This record follows a search through 8 crystals of space group Pm that contain phosphorus for a longitudinal speed of sound of 5.264 km/s, within 0.030 km/s. Each candidate is calculated in turn with r2SCAN, using the unnamed plane-wave code. We already have the volume per atom of every candidate from earlier calculations. These values are:

| candidate | volume per atom (Å³) |
|---|---|
| Al3GaP4 | 20.50 |
| Ga4SbAsP2 | 22.92 |
| Al3In3SbAs2P3 | 25.10 |
| In4As3P | 27.77 |
| Ga3InAs2P2 | 22.81 |
| Ga4Sb2AsP | 24.94 |
| Al2In2As3P | 24.81 |
| In2AsP | 27.09 |

In earlier results for crystals of space group Pm that contain phosphorus, the longitudinal speed of sound was mostly lower when the volume per atom was larger. The next candidate is chosen with this in mind.

Starting with In4As3P, we obtain 4.321 km/s. Too low. Moving to a smaller volume per atom, the search takes Al3In3SbAs2P3, at 25.10 Å³, which returns 5.167 km/s. A straight line through the last two results puts the target at a volume per atom of about 24.79 Å³. Of the remaining candidates, Al2In2As3P comes nearest (24.81 Å³), and it gives 5.138 km/s. Contrary to the rule of thumb, Al2In2As3P takes us further from the target. The volume per atom clearly does not decide everything, and we carry on. Since the value falls short of the target, Ga4SbAsP2 was taken next because of its smaller volume per atom of 22.92 Å³. The result is 5.264 km/s. The search therefore ends with this crystal.